### Adjusting biaxial strain in the (001) plane to set the volume per atom of Zr2Ir (I4/mcm)

Target: volume per atom of Zr2Ir (I4/mcm) equal to 20.428 Å³, tolerance 0.030 Å³. Variable: biaxial strain in the (001) plane. Method: PET-MAD-S 1.6. Program: UPET 0.3.1. Runs are available only at the following settings: -0.5, 0, +0.5 and +1 %.

At 0 %, the calculated value is 20.341 Å³.

Because stretching a crystal usually gives it more volume, and the value obtained so far is too low, the search moves to +0.5 %. This run gives 20.485 Å³. Result of the search: no suitable setting. The target value 20.428 Å³ lies between the results for the neighbouring settings 0 % and +0.5 %. Of these, +0.5 % is closer, at 20.485 Å³. Interpolating linearly between them places the target near +0.30 %.